**The Fermi velocity of CoPd (R-3m) as a function of pressure**

The question is this. At which pressure does the Fermi velocity of CoPd (R-3m) reach 4.225 ×10⁵ m/s, within 0.009 ×10⁵ m/s? We answer it with calculations using MN15-L in VASP. These results rest on structures relaxed with PBEsol, which is another method than the one used here. Only a fixed set of settings can be run: 0, 3, 6, 9 and 12 GPa.

The search begins at 0 GPa, and this run gives 4.130 ×10⁵ m/s. The opening run, at one extreme of the settings, fell short of the target. Because of this, only settings on one side are left. We try 3 GPa next and obtain 4.179 ×10⁵ m/s. Following the straight line through the last two runs leads to about 5.8 GPa. So the next run is at 6 GPa, which yields 4.224 ×10⁵ m/s. This is within the tolerance of the target, so the search ends after three runs.